## Tuning the volume per atom of Al (P6_3/mmc) by changing the biaxial strain in the (0001) plane

In this example we wanted to know at which biaxial strain in the (0001) plane the volume per atom of Al (P6_3/mmc) reached 16.435 Å³, within 0.030 Å³. We answered this with r2SCAN calculations in VASP. We could only run calculations at 0, +1, +2 and +3 %, so we limited the search to these settings.

As a starting point we chose 0 %. The result was 15.917 Å³. At this point the value was too low. We knew that stretching a crystal usually gives it more volume, so we chose +2 % as the next setting, on the side that this pointed to. It gave 16.287 Å³. The last two runs defined a straight line, which met the target at about +2.8 %. We chose +3 % as the nearest setting, and it gave 16.438 Å³. This was within the tolerance, so the search stopped here.